# Choice of strain along [100] under uniaxial stress for a target volume per atom in Sr2HfRuO6 (I4/m)

For Sr2HfRuO6 (I4/m), the volume per atom is to be brought to 12.744 Å³, within 0.009 Å³, by choice of strain along [100] under uniaxial stress. Each run is a calculation with PBEsol in VASP. Admissible settings: 0, +0.8, +1.6 and +2.4 %. No intermediate values can be computed.

First run: +0.8 %, result 12.718 Å³. With the value too low, the next setting is chosen on the side indicated by physics: stretching a crystal usually gives it more volume. This gives +1.6 %, with the result 12.761 Å³. Result: no setting is within the tolerance. The target 12.744 Å³ is bracketed by the neighbours +0.8 % and +1.6 %, but both miss it. Closest: +1.6 %, with 12.761 Å³. Linear estimate for the target: about +1.28 %.